Control of the in-plane stress of Sr2TiO4 (I4/mmm) by way of the biaxial strain in the (100) plane

This search looks for the biaxial strain in the (100) plane at which the in-plane stress of Sr2TiO4 (I4/mmm) equals 1.68 GPa, with a tolerance of 0.30 GPa. The calculations are done with rigid-ion Morse in LAMMPS 22 Jul 2025. Runs can be performed at -1.5, -0.75, +0.75 and +1.5 % and at no other settings.

Run one is made at +1.5 % and gives 2.92 GPa.

The current result is too high, and more stretching needs more tensile stress. This points to +0.75 % as the next setting. The run there gives 1.51 GPa.

With the target at 1.68 GPa, the result falls within the tolerance. The search therefore stops.

For exactly 1.68 GPa, interpolation between the runs suggests a setting of about +0.840 %.